Setting the minimum direct gap of MgSiO3 (C2/c) by adjusting the biaxial strain in the (001) plane

The minimum direct gap of MgSiO3 (C2/c) should come to 7.46 eV, within 0.01 eV. Runs with PBE0 in VASP search for the biaxial strain in the (001) plane that gives it. All crystal structures had been relaxed with another method, r2SCAN, before these runs. Settings are limited to -3, -1.5, 0, +1.5 and +3 %.

The search starts at 0 %, which gives 7.51 eV. This is above the target. With a single run the direction is unclear, so +3 % is tried next: 7.40 eV.

From the last two runs, a straight line points to about +1.4 %. Running at the nearest setting, +1.5 %, gives 7.46 eV. The result is within tolerance, which ends the search after three runs.